The question is which of 10 crystals that contain sulfur has an effective electron mass of 0.32 mₑ, within 0.02 mₑ. The effective electron mass is calculated with RPBE in VASP 6.6.1, one candidate at a time. The crystal structures used in these calculations had previously been relaxed with PBEsol. The band gap of each candidate is known from earlier calculations and is listed in the following table.

```
candidate	structure	band gap (eV)
Ca6SeSO4	P-3m1	1.21
SiSnS4	C2	1.79
Na2SO4	Fddd	5.42
Pb5Te2Se2S	R3m	0.51
Hf4SeS7	R3m	0.48
BaB2S4	Cc	2.71
Tl3AsSe2S	Cm	0.45
Cs2PbS3	Cmcm	0.65
Tl3AsS3	R3m	0.86
ZrS2	Pca2_1	0.94
```

For crystals that contain sulfur, earlier calculations indicate that the effective electron mass is mostly larger where the band gap is larger. The search made use of this.

The search begins with BaB2S4, which gives 1.23 mₑ.

This is too high, so a crystal with a smaller band gap is taken next: Tl3AsSe2S, with a band gap of 0.45 eV. It gives 0.32 mₑ.

This crystal is therefore the one that was sought, and the search ended there.